**Search among crystals that contain oxygen for a target elastic constant C12**

The question for this part of the work was which of 12 crystals that contain oxygen reaches an elastic constant C12 of 69.68 GPa, within 4.00 GPa. We answered it with MACE-MPA-0+D3(BJ) calculations in MACE, one candidate after another. Previous calculations provide the formation energy for all candidates, which are summarised in the table that follows.

| candidate | formation energy (eV/atom) |
|---|---|
| Sc3Al2Ga2InO12 (R3) | -2.9326 |
| ScNbGe2O8 (I-4m2) | -2.4507 |
| CsCdP3O6 (R3) | -1.8640 |
| Sr2HfTiO6 (P4/mmm) | -3.4855 |
| Mg2GeSnO6 (R3) | -2.3204 |
| Hf2SiGeO8 (I-4) | -3.1195 |
| LuBiS2O (P4/nmm) | -1.8756 |
| SrSnO3 (cubic perovskite) | -2.4694 |
| La5YO9 (P3m1) | -3.6804 |
| SiGeO4 (F-43m) | -2.3125 |
| Ba2TiSiO6 (Fm-3m) | -3.0831 |
| Lu2GaInO6 (P-6m2) | -2.9150 |

Within crystals that contain oxygen, earlier results show the formation energy and the elastic constant C12 moving in opposite directions for the most part, with a higher formation energy mostly meaning a lower elastic constant C12, and this informed the order of the search. A first calculation, for SrSnO3, yielded an elastic constant C12 of 75.18 GPa. The result was too high. We therefore chose a candidate with a higher formation energy, ScNbGe2O8 with -2.4507 eV/atom, and obtained 86.74 GPa. The calculation for ScNbGe2O8 did not follow the rule of thumb and led away from the target, so the formation energy cannot be the whole story. We pressed on with the remaining candidates. Since the value lay above the target, the next candidate was SiGeO4, which has a higher formation energy of -2.3125 eV/atom, and its calculation returned 115.45 GPa. With SiGeO4, the result moved away from the target instead of toward it, a reminder that the formation energy does not decide everything. The search continued. Since the value lay above the target, the next candidate was CsCdP3O6, which has a higher formation energy of -1.8640 eV/atom, and its calculation returned 23.50 GPa. Drawing a straight line through the two most recent results points to a formation energy of roughly -2.0892 eV/atom. Among the candidates left, LuBiS2O lies closest, at -1.8756 eV/atom, and its calculation returned 68.58 GPa. With this result the sought crystal had been found, and no further candidates were examined.